## Searching crystals that contain germanium for a chosen effective electron mass

This search goes through 11 crystals that contain germanium to find an effective electron mass of 0.17 mₑ, within 0.01 mₑ. One candidate is calculated at a time, using PW91 in VASP. The structures come from an earlier relaxation with PBEsol. The band gap of each candidate is known from earlier calculations:

| candidate | band gap (eV) |
|---|---|
| Y2HfGeO7 (Cm) | 4.36 |
| ScAgGe2O6 (R-3) | 1.89 |
| Si9Ge2PbC12 (P3m1) | 1.65 |
| MgZnGe2O6 (R3) | 3.05 |
| Ge3N4 (P6_3/m) | 1.98 |
| ZrSi3Ge2N8 (Pm) | 2.50 |
| Si3GeC2 (C222_1) | 0.33 |
| Mg4Si3GeSe12 (R3) | 0.31 |
| TlAgGe2O6 (R-3) | 0.49 |
| SiGeSn2O8 (C2) | 2.70 |
| Sr2Ca2SiGe (Pmn2_1) | 0.41 |

In crystals that contain germanium, as earlier results show, the effective electron mass mostly rises with the band gap: a larger band gap goes with a larger effective electron mass. This guides the search.

1. The search starts with MgZnGe2O6, which gives 0.29 mₑ.
2. The result is above the target. A crystal with a smaller band gap is next, ScAgGe2O6 at 1.89 eV, and it gives 0.42 mₑ.
3. The rule of thumb fails for ScAgGe2O6, whose result moved away from the target. The band gap is only part of the picture. The search goes on. Since the value is too high, Mg4Si3GeSe12 is chosen next for its smaller band gap, 0.31 eV. It gives 0.18 mₑ.

This crystal meets the target, which ends the search after three runs.